Target: a minimum direct gap of 3.963 eV for LaAlO3 (R-3c), within 0.005 eV. The setting varied is pressure, and each run uses PBE in Quantum ESPRESSO. All structures were relaxed with PBEsol before these calculations. Only the following settings can be calculated: 0, 3, 6 and 12 GPa.

A first run at 0 GPa yields 4.069 eV. Too high at the first, end-of-range setting. That leaves settings on one side only. The next, 3 GPa, gives 4.045 eV. The straight line through the two most recent runs meets the target at about 13.2 GPa. At 12 GPa, the nearest setting, the result is 3.964 eV. This is within the tolerance, so the search ends.